Sought: a crystal among 11 crystals that contain cobalt with a net spin moment per atom of 1.58 μB, to within 0.06 μB. Calculations use r2SCAN in VASP 6.6.1, one candidate after another. Geometries come from a prior relaxation with PBEsol. Earlier calculations give the density of states near the Fermi level of each candidate, as listed below.

```
candidate	structure	DOS within 0.2 eV of the Fermi level (states/eV per atom)
Co2Ni2PdPt3	P4mm	0.944
LaCo2As2	I4/mmm	0.471
FeCo	Amm2	0.524
MnCo2NiB4	Pm	0.297
CoRu	CsCl type	1.261
Co5CuPt2	P3m1	0.752
Al4CoNiRh2	P4/mmm	0.406
CoNi2Pt2	Imm2	0.929
Co7Ir	Fmmm	0.767
CoNi2Cu	C2/m	0.854
CoCu6Pt	P4/mmm	0.371
```

Earlier results for crystals that contain cobalt show that those with a higher density of states near the Fermi level mostly have a larger net spin moment per atom, and this guides the choice.

1. Calculated first, CoNi2Cu gives a net spin moment per atom of 0.75 μB.
2. That is too low, so a crystal with a higher density of states near the Fermi level comes next: CoRu, with 1.261 states/eV per atom. It gives 1.71 μB.
3. The result is too high. Next is Co2Ni2PdPt3, whose density of states near the Fermi level is lower at 0.944 states/eV per atom, and it gives 0.90 μB.

After three runs, the search ends without a match. The results and the search rule point to a density of states near the Fermi level between 0.944 states/eV per atom and 1.261 states/eV per atom, and none of the remaining untried candidates lies in that range. The closest was CoRu, with 1.71 μB.